The question is at which biaxial strain in the (0001) plane the volume per atom of Al8As5P3 (R3m) reaches 22.614 Å³, within 0.050 Å³. Calculations with PBEsol in VASP 6.6.1 answer it. Calculations are available only at -1, 0, +1 and +2 %.

We begin with a run at 0 %. This gives 21.969 Å³.
At this point the value is too low. The relevant fact is that stretching a crystal usually gives it more volume. This points to +1 % as the next setting. The run gives 22.290 Å³.
A straight line through the last two runs reaches the target at about +2.0 %. The nearest available setting is +2 %. It gives 22.616 Å³.
This value is close enough to 22.614 Å³. The search ends after three runs.